### On the biaxial strain in the (100) plane at which Cd3HgSe4 (Pm) attains a prescribed minimum direct gap

We seek the biaxial strain in the (100) plane at which Cd3HgSe4 (Pm) attains a minimum direct gap of 1.719 eV, within 0.005 eV, using PBE0 calculations in VASP. The geometries used here are those obtained from an earlier relaxation with r2SCAN. Calculations are, however, available only at -3.6, -2.4, -1.2 and 0 %, so the answer must be drawn from these settings alone.

At 0 %, the calculation yields 1.759 eV. -2.4 % is taken next, because the first run, made at the outermost setting, returned a value that was too high and so left only one direction open. The value at -2.4 % is 1.719 eV. With the target met to within the tolerance, nothing further is required.